## Finding the share of Hf replaced by Zr at which Ba2CaHf3O9 (Amm2) reaches a target formation energy

For Ba2CaHf3O9 (Amm2), the aim is to find the share of Hf replaced by Zr at which the formation energy comes to -3.62 eV/atom, within 0.01 eV/atom, using PBEsol calculations in SIESTA. Only the settings 0, 33.3, 66.7 and 100 % were available for the runs.

At 66.7 %, the first run yields -3.56 eV/atom.

Since the value is too high and one run alone cannot show the direction, a second run follows at 33.3 %, giving -3.59 eV/atom.

Still short of the target after a step in the right direction, the search goes on to 0 %. The result is -3.62 eV/atom.

The tolerance is satisfied at this point, which concludes the search.